## Which of the crystals that contain oxygen has the Young's modulus I am after

Goal: among 13 crystals that contain oxygen, one with a Young's modulus of 69 GPa, within 6 GPa. I run SevenNet-l3i5 in SevenNet on the candidates one after the other. Earlier calculations give the following formation energies for the candidates:

```json
[
  {"candidate": "Ca2ZnCdO4", "structure": "P4/mmm", "formation energy (eV/atom)": -2.01},
  {"candidate": "Hf5SN5O", "structure": "Cm", "formation energy (eV/atom)": -1.85},
  {"candidate": "HfTa3O8", "structure": "Cmmm", "formation energy (eV/atom)": -2.62},
  {"candidate": "Ga2Cd4O7", "structure": "P6_3/mmc", "formation energy (eV/atom)": -1.22},
  {"candidate": "KLi2AsO4", "structure": "I-42m", "formation energy (eV/atom)": -1.82},
  {"candidate": "Ba2ZrNbO6", "structure": "Fm-3m", "formation energy (eV/atom)": -2.98},
  {"candidate": "AlInO3", "structure": "cubic perovskite", "formation energy (eV/atom)": -1.85},
  {"candidate": "Rb6AlTlO6", "structure": "Cm", "formation energy (eV/atom)": -1.50},
  {"candidate": "ZnGa2In2CuO8", "structure": "Pm", "formation energy (eV/atom)": -1.47},
  {"candidate": "CdCuO2", "structure": "R3m", "formation energy (eV/atom)": -0.63},
  {"candidate": "Na2SiO3", "structure": "Cmc2_1", "formation energy (eV/atom)": -2.36},
  {"candidate": "Cu2HgSiO4", "structure": "Pmn2_1", "formation energy (eV/atom)": -1.16},
  {"candidate": "Sr2TaRuO6", "structure": "C2/m", "formation energy (eV/atom)": -2.47}
]
```

Among crystals that contain oxygen, a higher formation energy has mostly gone with a lower Young's modulus in earlier results, so I let that guide the choice. First run: Sr2TaRuO6, with a Young's modulus of 123 GPa. Too high. I moved to Hf5SN5O, whose formation energy is higher (−1.85 eV/atom), and got 167 GPa. Hf5SN5O went the wrong way, contrary to the rule of thumb. Clearly the formation energy is not the only factor. To bring the value down I chose CdCuO2, whose formation energy of −0.63 eV/atom is higher. Its result is 42 GPa. The last two results point, along a straight line, to a formation energy near −0.89 eV/atom. I ran Cu2HgSiO4, whose formation energy is −1.16 eV/atom, and got 71 GPa. Close enough to 69 GPa. This is the one.